At which biaxial strain in the (001) plane does the minimum direct gap of Mg3ZnO4 (Pm-3m) reach 3.157 eV, within 0.020 eV? I answer this with LDA calculations in FLEUR MaX-R8.1. Before these calculations, I relaxed the crystal structures with PBE. In this workflow I am limited to the settings -1, 0, +1 and +2 %.

My first run is at 0 % and gives 3.093 eV. Since the result is too low and one point does not show the direction, I add a run at +1 %. It yields 2.975 eV.

A linear estimate from the last two runs puts the target near -0.5 %, so I run at -1 %, the closest setting available. It gives 3.164 eV. With that, the target is met and no further runs are needed.